# Screening crystals with the wurtzite structure by their longitudinal speed of sound

Here we search 11 crystals with the wurtzite structure for one with a longitudinal speed of sound of 4.153 km/s, accepting a deviation of 0.100 km/s. The calculations, made one candidate at a time, use PBEsol in the unnamed plane-wave code. Before we begin, we collect the known values of mean atomic mass for all candidates in a table.

| candidate | mean atomic mass (u) |
|---|---|
| ZnO | 40.69 |
| MgO | 20.15 |
| CdO | 64.20 |
| GeSn | 95.67 |
| CdTe | 120.00 |
| CdS | 72.23 |
| HgS | 116.33 |
| SiSn | 73.40 |
| AlAs | 50.95 |
| ZnSe | 72.18 |
| CdSe | 95.69 |

For crystals with the wurtzite structure, earlier results suggest a simple rule: where the mean atomic mass is higher, the longitudinal speed of sound is mostly lower. We let this rule guide the search.

A first calculation is made for ZnO. The result is 5.885 km/s.

The result lies above the target. We therefore turn to SiSn, which has a higher mean atomic mass of 73.40 u, and obtain 4.960 km/s.

From a straight line through the last two results we estimate a mean atomic mass of about 101.94 u. The best match among the remaining crystals is CdSe (95.69 u), for which we find 3.566 km/s.

The last two results define a straight line, which reaches the target at a mean atomic mass of approximately 86.30 u. The remaining candidate nearest to this is GeSn, with 95.67 u, and it gives 4.141 km/s.

This crystal meets the target within the tolerance, which concludes the search.